## Finding the biaxial strain in the (010) plane that gives WMo3S8 (Pmm2) a chosen effective hole mass

For WMo3S8 (Pmm2), which biaxial strain in the (010) plane gives an effective hole mass of 0.71 mₑ, within 0.01 mₑ? We answer this with calculations in SIESTA, using LDA. Before these calculations, the structures were relaxed with r2SCAN+rVV10. Only the settings 0, +1, +2 and +3 % are available for calculation.

The search starts at 0 %. The result there is 0.75 mₑ.

With the first setting already at the limit of the range and its result too high, every remaining candidate lies on one side. Next in line is +2 %, with a result of 0.67 mₑ.

A straight line through the last two runs reaches the target at about +1.0 %. The nearest available setting is +1 %, which gives 0.71 mₑ.

The result falls within the tolerance, so no further runs are needed. In all, three runs were made.